To find a maximum zone-centre phonon frequency without LO shift of 736.76 cm⁻¹, within 20.00 cm⁻¹, among 10 crystals that contain potassium, I ran SevenNet-0 calculations in SevenNet for one candidate after another.

For each candidate, the volume per atom from earlier calculations is as follows.

| candidate | structure | volume per atom (Å³) |
|---|---|---|
| KBiO3 | R-3c | 15.497 |
| KGaSO | Pmm2 | 21.216 |
| KLiS2 | P6_3/mmc | 24.086 |
| K2TiWO6 | P4/mmm | 12.647 |
| KAlTe2 | P3m1 | 39.676 |
| K6IBrO2 | P4/mmm | 30.204 |
| K2TaNbS6 | P4/mmm | 22.768 |
| K5NaS3 | P-62m | 33.923 |
| KScNb2O6 | Amm2 | 13.447 |
| KP2 | cubic Laves | 19.139 |

For crystals that contain potassium, previous results indicate that the volume per atom and the maximum zone-centre phonon frequency without LO shift tend to move in opposite directions: where the volume per atom is larger, the maximum zone-centre phonon frequency without LO shift is mostly lower. This informs the order of candidates.

1. Starting with KLiS2, the result is 491.97 cm⁻¹.
2. That is too low, so the next candidate should have a smaller volume per atom: KScNb2O6, at 13.447 Å³. It gave 651.11 cm⁻¹.
3. The value is too low. Moving to a smaller volume per atom, the next candidate was K2TiWO6, with 12.647 Å³, and it gave 785.88 cm⁻¹.

I have to report that the search did not turn up the crystal. From the data collected so far, and following the selection rule, its volume per atom ought to lie between 12.647 Å³ and 13.447 Å³. No candidate that has not yet been tried sits in that window. For reference, the closest result was 785.88 cm⁻¹ for K2TiWO6.